# Search over strain along [001] under uniaxial stress for a given band gap of WSnO5 (Pmn2_1)

The aim is to find the strain along [001] under uniaxial stress at which the band gap of WSnO5 (Pmn2_1) reaches 0.676 eV, to within 0.005 eV. This is answered with PBEsol calculations in GPAW 26.7.0. Calculations can be run only at the following settings: -3.6, -2.4, -1.2 and 0 %.

The search begins at 0 %, where the value is 0.739 eV. The first run was made at one end of the range of settings, and its value came out too high. Only settings on one side of it therefore remain, so −2.4 % was run next, giving 0.679 eV. With this the target of 0.676 eV is met to within tolerance, and no further runs are needed.